Calculations with PBEsol in Quantum ESPRESSO are used to search 16 crystals that contain scandium. The target is a mean nearest-neighbour distance of 2.167 Å, with a tolerance of 0.030 Å. One candidate is calculated at a time.

Below, the candidates appear with their known mean atomic mass.

```
candidate           mean atomic mass (u)
Sc2GaP3 (P-6m2)                    42.09
ScVSi2Ge2 (Amm2)                   49.55
Sc6FeSb2 (P-62m)                   63.23
YScN2 (P4/mmm)                     40.47
YSc2GaN4 (I4/mmm)                  38.07
La2ScAlSe6 (Fm-3m)                 82.36
ScAlN2 (Pmc2_1)                    24.99
ScH2 (fluorite)                    15.66
Y6ScInN8 (P2/m)                    50.33
ScVO4 (I4_1/amd)                   26.65
Y3Sc2InN6 (P-3m1)                  46.29
Ba2ScRuO6 (Fm-3m)                  51.67
Ca2ScNbO6 (P4/mmm)                 31.40
Sc2Zn2CdPt (Amm2)                  88.03
ScGa2InO6 (R3)                     39.52
CuScO2 (P6_3/mmc)                  35.12
```

Earlier results for crystals that contain scandium show a pattern. Those with a higher mean atomic mass mostly have a larger mean nearest-neighbour distance. This guides the choice of candidates.

We begin with ScGa2InO6. The result is 1.967 Å.

Too low. We move to a higher mean atomic mass and select Ba2ScRuO6, with 51.67 u. There the value is 2.152 Å.

The result matches the target of 2.167 Å. This crystal is the one sought.